Goal: a surface energy of 1.176 J/m², within 0.050 J/m², among 14 films that contain indium. Candidates are calculated singly with PBEsol in VASP 6.6.1. The mean nearest-neighbour distance of every candidate is already known from earlier calculations. The table lists these values.

| candidate | crystal structure | film | mean nearest-neighbour distance (Å) |
|---|---|---|---|
| GaIn2AsP2(010) | Imm2 | 12.3 Å | 2.44 |
| InN(110) | rock salt | 6.6 Å | 2.21 |
| InTlSe2(101) | I4/mcm | 10.4 Å | 2.70 |
| GaInN2(010) | Cm | 6.7 Å | 1.94 |
| ScInN2(11-20) | R-3m | 8.1 Å | 2.17 |
| GaInP2(11-20) | P3m1 | 4.0 Å | 2.34 |
| InAgSn(11-20) | P3m1 | 6.7 Å | 2.80 |
| GaInSbN(11-20) | R3m | 3.9 Å | 2.09 |
| GaInO3(0001) | R-3 | 14.1 Å | 1.99 |
| YSc2In3N6(100) | C2/m | 7.0 Å | 2.25 |
| InAlSb2(11-20) | R3m | 11.2 Å | 2.70 |
| In2BSb3(100) | Imm2 | 8.4 Å | 2.45 |
| In5SbAs3P(11-20) | R3m | 4.3 Å | 2.58 |
| Al2GaInSb4(11-20) | R3m | 6.6 Å | 2.68 |

The choice of candidate rests on a trend from earlier results for films that contain indium. Those with a larger mean nearest-neighbour distance mostly show a lower surface energy. First comes InN(110), whose surface energy is 1.614 J/m². The value exceeds the target. A crystal with a larger mean nearest-neighbour distance is next, GaIn2AsP2(010) with 2.44 Å, and it gives 0.708 J/m². The linear estimate from the last two results places the target near a mean nearest-neighbour distance of 2.32 Å. The closest candidate left is GaInP2(11-20) (2.34 Å), which yields 0.548 J/m². Against the rule of thumb, GaInP2(11-20) moved the value away from the target. The mean nearest-neighbour distance alone does not decide the outcome. Since the value is too low, the next candidate should have a smaller mean nearest-neighbour distance. That is YSc2In3N6(100), at 2.25 Å, and it yields 1.186 J/m². This crystal is the one sought, and the search ends.